**A wanted maximum zone-centre phonon frequency without LO shift sought among crystals that contain selenium**

Calculations with PBE in CP2K 2026.2 are made for one candidate at a time, to find which of 12 crystals that contain selenium has a maximum zone-centre phonon frequency without LO shift of 417 cm⁻¹ within 7 cm⁻¹. Values of the mean atomic mass are known for all candidates and are summarised below.

<table>
<tr><th>candidate</th><th>structure</th><th>mean atomic mass (u)</th></tr>
<tr><td>Pb3SeS2</td><td>P3m1</td><td>127</td></tr>
<tr><td>ZnPbTeSe</td><td>R3m</td><td>120</td></tr>
<tr><td>ZnSn2SeS2</td><td>P3m1</td><td>74</td></tr>
<tr><td>AlGaSe3</td><td>R3c</td><td>67</td></tr>
<tr><td>Zr2Pb3Se7</td><td>I4/mmm</td><td>113</td></tr>
<tr><td>HfSe2</td><td>I-42d</td><td>112</td></tr>
<tr><td>Hg4TeSeS2</td><td>P3m1</td><td>134</td></tr>
<tr><td>CdSe</td><td>zinc blende</td><td>96</td></tr>
<tr><td>AuSnTeSe</td><td>R3m</td><td>131</td></tr>
<tr><td>Hf2Si2SeS</td><td>P4mm</td><td>87</td></tr>
<tr><td>Ni2SeS</td><td>P-6m2</td><td>57</td></tr>
<tr><td>CaZrSeO2</td><td>P4/mmm</td><td>48</td></tr>
</table>

It is known from earlier results for crystals that contain selenium that the maximum zone-centre phonon frequency without LO shift is mostly lower when the mean atomic mass is higher. The search is directed accordingly.

For Pb3SeS2, taken first, the maximum zone-centre phonon frequency without LO shift is found to be 226 cm⁻¹. The value lies below the target. The next candidate, Ni2SeS, has a lower mean atomic mass (57 u) and yields 224 cm⁻¹. Against the rule of thumb, the result for Ni2SeS lies further from the target, so other factors besides the mean atomic mass must play a role. The search continues. As the value is too low, CaZrSeO2 is calculated next, its mean atomic mass being lower at 48 u. The result is 415 cm⁻¹. The target is met by this crystal, so no further candidates are examined.